# Biaxial strain in the (0001) plane that gives Mg6Cd2Se3S5 (P3m1) the wanted volume per atom

For Mg6Cd2Se3S5 (P3m1), the volume per atom depends on the biaxial strain in the (0001) plane. This search finds the biaxial strain in the (0001) plane that gives a volume per atom of 23.937 Å³, within 0.050 Å³. The calculations are done with PET-OMAD-S+D3(BJ) in UPET. Calculations are restricted to the settings -1.5, 0, +1.5 and +3 %.

A first calculation is made at 0 %. It returns 23.600 Å³. The value so far is too low. Since stretching a crystal usually gives it more volume, the next setting is taken from the side this points to. That setting is +3 %. It gives 24.278 Å³. A straight line through the last two runs reaches the target at about +1.5 %. The nearest available setting is +1.5 %. The run at +1.5 % gives 23.951 Å³. This meets the tolerance. The workflow ends the search.